**Selection of a crystal with a given effective electron mass from crystals that contain indium**

Target: effective electron mass of 0.052 mₑ, tolerance 0.007 mₑ. Candidates: 9 crystals that contain indium. Method: rSCAN. Program: VASP. Calculations are made one candidate at a time.

Values of band gap for all candidates are available from earlier calculations and are given in the table.

| candidate | structure | band gap (eV) |
|---|---|---|
| In4AsP3 | Cm | 0.8 |
| AlIn3O4 | Amm2 | 1.7 |
| ScIn2N3 | P3m1 | 1.0 |
| GaInP2 | P-4m2 | 1.3 |
| Al2GaIn2Sb5 | Cm | 0.7 |
| InAlN2 | P3m1 | 1.4 |
| In3As2P | P3m1 | 0.3 |
| ScAlIn2N4 | Pm | 1.6 |
| ScGaIn2N4 | Pm | 1.4 |

Earlier results for crystals that contain indium show that those with a larger band gap mostly have a larger effective electron mass. This guides the choice of candidates.

The first candidate is In3As2P. Its effective electron mass is 0.024 mₑ.

To raise the result, Al2GaIn2Sb5 is chosen, whose band gap is larger (0.7 eV). Its value is 0.048 mₑ.

The value lies within the tolerance around the target of 0.052 mₑ, so this crystal is the one sought.